Screening films that contain copper by electron affinity

Among 8 films that contain copper, one with an electron affinity of 4.21 eV, within 0.04 eV, is sought. Each candidate gets a separate r2SCAN+SOC calculation in the unnamed plane-wave code. Structures come from a prior relaxation with r2SCAN.

The band gap of every candidate is known from earlier calculations:

```
candidate	crystal structure	film	band gap (eV)
SrCuAs(11-20)	P6_3/mmc	8.4 Å	0.8
CuPbAsO4(010)	P-1	11.4 Å	2.1
CuSiAsS(11-20)	R3m	7.5 Å	0.6
CuAsS(100)	Pnma	16.9 Å	0.2
CuGeAsSe(11-20)	R3m	7.9 Å	0.4
Cu2GeS3(100)	Imm2	3.7 Å	1.1
Cu2SnTe3(100)	Imm2	4.3 Å	0.5
Cu2SiTe3(100)	Imm2	4.2 Å	0.9
```

For films that contain copper, earlier results show band gap and electron affinity mostly moving in opposite directions. A larger band gap therefore points to a smaller electron affinity. First calculated is SrCuAs(11-20): 2.67 eV. This is too low, so the next candidate has a smaller band gap: CuAsS(100), at 0.2 eV. It gives 4.21 eV. This is the crystal the search was looking for.